# Searching crystals that contain lutetium for a target band gap

The target is a band gap of 2.032 eV, within 0.100 eV. There are 8 crystals that contain lutetium to choose from. Candidates are calculated one by one, using PBE in VASP 6.6.1.

The mean nearest-neighbour distance of every candidate is known from earlier calculations. Here they are.

```
candidate       structure  mean nearest-neighbour distance (Å)
LuScAs2            P4/mmm                                 2.80
LuSc3Al2Ga2O12         R3                                 1.96
LuTaS2               R-3m                                 2.58
Lu2CdS4            spinel                                 2.61
LuTaO4             I4_1md                                 2.01
LaLuCu2O4            C2/m                                 1.95
Lu2Al3N5             Immm                                 2.12
Lu2AlGaO6              Cm                                 1.94
```

For crystals that contain lutetium, earlier results link two properties. When the mean nearest-neighbour distance is larger, the band gap is mostly smaller. The search follows this trend. The search begins with LuScAs2. The band gap is 0.000 eV. The value is too low. The next crystal, LuTaS2, has a smaller mean nearest-neighbour distance: 2.58 Å. It gives 0.000 eV. Too low. The next candidate needs a smaller mean nearest-neighbour distance. That is Lu2Al3N5, at 2.12 Å. Its result is 1.425 eV. This lies below the target. A smaller mean nearest-neighbour distance should help. LuTaO4 is taken next, with a mean nearest-neighbour distance of 2.01 Å. The result is 3.365 eV. Consider where the search now stands. Judging by the results and the search rule, the wanted mean nearest-neighbour distance lies between 2.01 Å and 2.12 Å. Every candidate still untried falls outside this interval. The best result so far is that of Lu2Al3N5. It reached 1.425 eV. The search therefore closes without a match.